**Tuning the volume per atom of RhIrO4 (Cmmm) by pressure**

For RhIrO4 (Cmmm), the question is which pressure gives a volume per atom of 9.990 Å³, with a tolerance of 0.030 Å³. The runs use PET-OMAD-S in UPET. Calculations are available only at 0, 4, 8, 12 and 16 GPa.

The first run, at 0 GPa, gives 10.397 Å³.
The value found up to this point is too high. Pressure lowers the volume per atom, so the search moves to 4 GPa, where the result is 10.243 Å³.
The last two runs, joined by a straight line, point to about 10.6 GPa. The nearest setting on offer is 12 GPa. It gives 9.970 Å³.
The target is reached within the tolerance, and the search finishes here.